Calculations with PBE in the unnamed code are used to find the share of Bi replaced by Mg for which LiBi (P4/mmm) attains a mean nearest-neighbour distance of 3.091 Å, to within 0.010 Å. The settings considered here are restricted to 0, 25, 50, 75 and 100 %.

A first calculation at 25 % gives 3.163 Å. The result exceeds the target. A second run, at 75 %, is needed to establish the direction, and it gives 2.985 Å.

A linear estimate from the last two runs places the target near 45 %. The closest setting available is 50 %, and it yields 3.096 Å. The target is thus reached within the tolerance, and the search was completed after three runs.